### Locating the biaxial strain in the (0001) plane at which Ga3InCd2O8 (R-3m) reached the desired volume per atom

Calculations with PBEsol in VASP 6.6.1 were made to find at which biaxial strain in the (0001) plane the volume per atom of Ga3InCd2O8 (R-3m) would come to 12.22 Å³, with a tolerance of 0.03 Å³. Calculations could be performed at -1.2, 0, +1.2 and +2.4 %, and at these settings alone.

The value obtained in the first run, at +2.4 %, was 12.42 Å³. The value obtained so far was too high. Since stretching a crystal usually gives it more volume, the next run used 0 %, which gave 12.06 Å³. A straight line through the last two runs reached the target at about +1.1 %. The nearest available setting was +1.2 %, which gave 12.24 Å³. The result was therefore close enough to the target of 12.22 Å³, and no further runs were made.